Our question: at what biaxial strain in the (001) plane does the density of Co2NiSi6 (I4/mmm) reach 5.008 g/cm³, within 0.007 g/cm³? We answer it with PET-OMat-S calculations in UPET. Keep in mind that we cannot pick any setting we like. Runs exist for -2, -1, 0, +1 and +2 % and nothing else.

Run one, at 0 %, gives 4.943 g/cm³. We are too low at the moment. Recall that stretching a crystal usually lowers its density. This points us to -2 %, which gives 5.004 g/cm³. This is within the tolerance, and the search ends. In total we made two runs.